Calculations with PBEsol, carried out in GPAW 26.7.0, are used to find the strain along [010] under uniaxial stress at which WMo (Amm2) has a transverse strain of 0.440 %, to within 0.040 %. At settings other than -1.5, -0.75, +0.75 and +1.5 %, no runs could be done.

The first run, at +1.5 %, gives -0.389 %. The current result is too low, and a crystal that is stretched in one direction usually shrinks across it. This fixes the side on which the next setting is chosen. At +0.75 % the calculation gives -0.196 %. Drawing a straight line through the two most recent results gives an estimate of about -1.72 %. At the nearest available setting, -1.5 %, the value is 0.416 %. The result therefore agrees with the target of 0.440 % within the tolerance, and no further run is needed.

The runs described above are listed below in the order in which they were carried out.

| strain (%) | transverse strain (%) |
|---|---|
| 1.5 | -0.389 |
| 0.75 | -0.196 |
| -1.5 | 0.416 |